**Screening the shear modulus of crystals of two elements**

To find a crystal with a shear modulus of 61 GPa within 4 GPa among 11 crystals of two elements, candidates are calculated one after another with r2SCAN in the unnamed plane-wave code. The following table collects the volume per atom of each candidate from earlier calculations.

| candidate | structure | volume per atom (Å³) |
|---|---|---|
| LiAl | Fd-3m | 15.946 |
| TiMo3 | P2/m | 15.620 |
| CaAl2 | cubic Laves | 21.213 |
| V2W | cubic Laves | 14.059 |
| ZnS | wurtzite | 19.587 |
| NiCu | P4/mmm | 10.866 |
| SiGe | P-6m2 | 21.331 |
| WSi2 | P6_222 | 13.337 |
| In2Ru | Fddd | 18.296 |
| CoSi | P2_13 | 10.526 |
| ThSc | P4/mmm | 28.537 |

The choice is guided by earlier results for crystals of two elements: in these, a larger volume per atom mostly comes with a lower shear modulus. First, NiCu is calculated, giving a shear modulus of 69 GPa. The next candidate, WSi2, has a larger volume per atom of 13.337 Å³, chosen because the last result was too high. Its result is 166 GPa. WSi2 does not follow the rule of thumb, since its result lies further from the target. Factors besides the volume per atom play a part, and the search continues. A value that is too high calls for a larger volume per atom, so ThSc, whose volume per atom is 28.537 Å³, is calculated next, giving 30 GPa. The next candidate, SiGe, has a smaller volume per atom of 21.331 Å³, chosen because the last result was too low. Its result is 63 GPa. The search therefore ends here, with this crystal as the one sought.